The task: find the biaxial strain in the (001) plane at which Fe3Ni8Pt (Pmmm) has an in-plane stress of -4.806 GPa, to within 0.900 GPa. Each run is a MACE-MPA-0 calculation in MACE 0.3.16. The choice is limited to -3, -1.5, +1.5 and +3 %, the only settings at which runs can be made.

A first run at +3 % gives 6.902 GPa. The current value is too high. Since more stretching needs more tensile stress, we choose -1.5 %, and the result is -4.946 GPa.

The search is done: -1.5 % gives -4.946 GPa, close enough to -4.806 GPa. It took two runs. Between the runs, exactly -4.806 GPa would lie at about -1.45 %, by interpolation.